Which of these 8 crystals of three elements reaches an effective electron mass of 0.39 mₑ (within 0.03 mₑ)? We check one candidate after another with RPBE calculations in ABINIT 10.8.3. The structures used here come from an earlier relaxation with PBEsol. Here is the band gap of each candidate, taken from earlier calculations.

```
candidate,structure,band gap (eV)
Zr2HfO6,Immm,3.522
Al2SbAs,P-4m2,0.793
Al3SbAs2,P3m1,0.749
Cs3CdCl5,I4/mcm,3.851
BaSr2O3,P-3m1,2.859
LiTaO3,R3c,3.911
Si3SnO8,C2,3.700
SiSnC2,P3m1,0.886
```

Earlier results for crystals of three elements show that those with a larger band gap mostly have a larger effective electron mass. We use that to pick the next candidate. We start with Al3SbAs2, which gives 0.11 mₑ. To bring the value up, we choose a crystal with a larger band gap, namely BaSr2O3 (2.859 eV). The result is 0.54 mₑ. That is too high, so we pick a crystal with a smaller band gap next: SiSnC2, whose band gap is 0.886 eV. It gives 0.41 mₑ. This one is close enough to 0.39 mₑ: SiSnC2 gives 0.41 mₑ. That makes three runs altogether.